Targeting a specified change in volume per atom in BaZrN2 (P4/nmm) through control of pressure

Calculations with BLYP, performed in the unnamed plane-wave code, are used to determine the pressure at which the change in volume per atom of BaZrN2 (P4/nmm) equals -6.949 % to within 0.400 %. Calculations are available only at the following settings: 4, 8, 12 and 16 GPa.

At 16 GPa, the initial calculation yields -12.186 %.

The first run lay at the limit of the available settings, and its value is too low. Of the settings left, 8 GPa is taken next. The result is -7.061 %. This is within the tolerance around the target, and no further runs are needed. The search required two runs in total.